I looked for one of 12 crystals that contain arsenic with an effective hole mass of 0.16 mₑ within 0.03 mₑ, calculating the candidates one by one with PBEsol in VASP 6.6.1. Earlier calculations already give us the minimum direct gap for every candidate, listed here:

<table>
<tr><th>candidate</th><th>structure</th><th>minimum direct gap (eV)</th></tr>
<tr><td>Al6Sb2AsP3</td><td>Pm</td><td>0.6</td></tr>
<tr><td>Sc3Al3Ga2As8</td><td>Cmm2</td><td>0.6</td></tr>
<tr><td>Al4GaAsP4</td><td>Cm</td><td>1.7</td></tr>
<tr><td>Al2AsP</td><td>I-42d</td><td>1.4</td></tr>
<tr><td>PbSbAsO6</td><td>P-31c</td><td>2.4</td></tr>
<tr><td>Al5GaSb3As3</td><td>Pm</td><td>0.5</td></tr>
<tr><td>Al2InAs3</td><td>Imm2</td><td>1.0</td></tr>
<tr><td>Li4AsH</td><td>I4_1/a</td><td>1.3</td></tr>
<tr><td>Li16Ta2As8O</td><td>R-3</td><td>1.8</td></tr>
<tr><td>Al2InAs3</td><td>Cm</td><td>1.0</td></tr>
<tr><td>B3AsP2</td><td>Pmm2</td><td>1.1</td></tr>
<tr><td>Al6SbAs2P3</td><td>C2</td><td>1.0</td></tr>
</table>

Past results for crystals that contain arsenic show the minimum direct gap and effective hole mass rising together for the most part, with a larger minimum direct gap generally meaning a larger effective hole mass. That shaped the order of the search.

I started with B3AsP2, which came out at 0.27 mₑ.

That is too high, so the next candidate had a smaller minimum direct gap: Al2InAs3 (Imm2), at 1.0 eV. It gave 0.17 mₑ.

This crystal fits the target, so no further candidates needed checking.